The question is which share of O replaced by N gives V2O5 (C2/c) a lattice parameter b of 4.64 Å, allowing 0.01 Å. It is settled by HSE06 calculations in the unnamed code. Of all possible settings, only 0, 3.33, 5 and 10 % are covered by calculations.

The first run, at 10 %, gives 4.68 Å. Too high a value at the very first setting, which lies at one end of the range, leaves settings on one side only. Of these, 3.33 % is tried next and gives 4.66 Å. The last step went the right way but not far enough, so the next run goes further, to 0 %. It gives 4.64 Å. Here the result is close enough to 4.64 Å to fall within the tolerance, which ends the search.